Tuning the effective hole mass of ZrO2 (Pbcn) by shear strain between [100] and [001]

Which shear strain between [100] and [001] gives ZrO2 (Pbcn) an effective hole mass of 2.896 mₑ, to within 0.006 mₑ? Calculations with PBEsol in GPAW 26.7.0 are used to find out. Consider only 0, +2.25, +4.5 and +6.75 %, since runs at any other setting are not possible here.

At 0 %, the calculation yields 2.772 mₑ. At the outermost setting the value is too low. The remaining candidates all lie on one side, and the next is +2.25 %. This run gives 2.773 mₑ. The value moved toward the target but did not reach it, so we continue to +4.5 %. The result is 2.815 mₑ. The change was in the right direction but insufficient. Continuing to +6.75 % gives 2.893 mₑ. This meets the target of 2.896 mₑ within the tolerance. The search ends after four runs.

All runs are tabulated below in the order performed.

```
strain (%),hole mass (mₑ)
0,2.772
2.25,2.773
4.5,2.815
6.75,2.893
```